# Which of the films that contain tin has the ionisation energy we want

Here we have 12 films that contain tin, and we want the one whose ionisation energy is 6.7 eV, within 0.1 eV. We'll compute ionisation energy candidate by candidate with PBE in CP2K. Before any of this, the crystal structures were relaxed using PBEsol. Here is the band gap of each candidate, from earlier calculations:

| candidate | crystal structure | film | band gap (eV) |
|---|---|---|---|
| Mg2SnO4(010) | Pbam | 9.8 Å | 2.967 |
| SiSn(100) | Pmma | 4.2 Å, H-capped | 0.298 |
| Si2Ge3Sn(010) | Imm2 | 6.1 Å, H-capped | 0.998 |
| SnPbTeSe(11-20) | R3m | 6.6 Å | 0.344 |
| Ge4SnTe3Se2(010) | Cm | 8.2 Å | 0.643 |
| SiGe4Sn(010) | Imm2 | 4.1 Å, H-capped | 1.376 |
| Zn2Sn2SO5(001) | – | 12 Å, S at the surface | 0.356 |
| ZnSnO3(001) | – | 12 Å, O at the surface | 1.584 |
| TiSnSe4(110) | Imma | 10.4 Å | 0.485 |
| Sn3N4(0001) | P6_3/m | 6.9 Å | 0.223 |
| HfSnO4(010) | P2_1/c | 9.6 Å | 2.488 |
| TiSnO4(100) | I-4m2 | 5.8 Å | 2.061 |

Here's a helpful pattern: among films that contain tin, the band gap and the ionisation energy tend to rise together. A larger band gap mostly means a higher ionisation energy.

The first candidate is Sn3N4(0001), which gives 5.3 eV.

Since the result is below the target, we pick SiGe4Sn(010) with its larger band gap of 1.376 eV. That gives 4.7 eV.

So SiGe4Sn(010) took us further from the target, even though band gap said otherwise. Band gap is only a rough guide, and the search continues. Since the result is below the target, we pick Mg2SnO4(010) with its larger band gap of 2.967 eV. That gives 6.8 eV.

So the search stops here: this crystal is the one, found after three runs.